Here there are 9 crystals that contain iron, and the goal is the one whose density of states near the Fermi level comes to 0.805 states/eV per atom, within 0.020 states/eV per atom. Each candidate is calculated separately with PBE, using PySCF 2.15.1. Before any of this, the structures had been relaxed with a different method, PBEsol.

The table below gives the mean atomic mass, which we already have for each candidate.

```
candidate  structure  mean atomic mass (u)
Fe3PdN         Pm-3m                  57.6
Fe3Sn       P6_3/mmc                  71.6
La2AlFeO6     P4/mmm                  45.7
FeGe        P6_3/mmc                  64.2
SrFeSiO2      P4/mmm                  40.7
FePd2Pt      Heusler                 115.9
FeCoPd2      Heusler                  81.9
Fe4Si3Sn          R3                  53.3
FeGe           P2_13                  64.2
```

For crystals that contain iron, earlier results show that the mean atomic mass and the density of states near the Fermi level mostly rise together, with a higher mean atomic mass going along with a higher density of states near the Fermi level, and that guides the search.

We start with Fe3PdN, and its density of states near the Fermi level comes out as 0.757 states/eV per atom.

We're below the target, so we pick FeGe (P2_13), whose mean atomic mass of 64.2 u is higher. That gives 0.817 states/eV per atom.

So the search stops here, since this crystal is the one we were after, found after two runs.